## A beginner's guide to choosing among crystals of space group C2 that contain phosphorus by band gap

Our question: among 8 crystals of space group C2 that contain phosphorus, which one has a band gap of 0.9 eV, to within 0.1 eV? Each candidate is calculated separately with HSE06 in the unnamed code.

The table below lists the mean nearest-neighbour distance of each candidate, taken from earlier calculations.

\begin{tabular}{lr}
\hline
candidate & mean nearest-neighbour distance (Å) \\
\hline
Zn3Si2GeP6 & 2.301 \\
Ga4Cu2P2SeS3 & 2.334 \\
Ga4Cu2P2Se3S & 2.358 \\
Zn3SiGe2P6 & 2.318 \\
Cd2Si2AsP3 & 2.345 \\
Cd2Sn2AsP3 & 2.546 \\
Cd2Ge2AsP3 & 2.406 \\
Cd2Ge2As3P & 2.440 \\
\hline
\end{tabular}

Among crystals of space group C2 that contain phosphorus, earlier results show that the band gap is mostly smaller when the mean nearest-neighbour distance is larger. This guides our choice of candidate.

1. We start with Zn3Si2GeP6. The calculation gives 1.4 eV.
2. The result is above the target. Following the rule of thumb, we move to a larger mean nearest-neighbour distance and choose Cd2Ge2AsP3 (2.406 Å), which gives 1.4 eV.
3. Too high. The next candidate should have a larger mean nearest-neighbour distance, so we take Cd2Sn2AsP3, at 2.546 Å, and get 0.9 eV.

This crystal matches the target closely enough, and the search is complete.